Adjusting the biaxial strain in the (111) plane to set the strain normal to the plane of Cd4Te3Se (P-43m)

Using LDA in VASP 6.6.1, we look for the biaxial strain in the (111) plane that gives Cd4Te3Se (P-43m) a strain normal to the plane of -1.8 %, within 0.3 %. We are restricted to the settings -3, -1.5, +1.5 and +3 %, since these are the only ones for which calculations can be run.

We begin at +1.5 % and obtain -1.3 %.
The value so far is too high. Since a crystal that is stretched in a plane usually gets thinner across it, the next setting lies on the side that corrects this, and it is +3 %. It gives -2.6 %.
Between the results for +1.5 % and +3 %, which are neighbours among the available settings, lies the target of -1.8 %. Neither result falls within the tolerance, so no setting satisfies the search. The nearer is +1.5 %, giving -1.3 %, and a straight line between the two results would reach the target at about +2.1 %.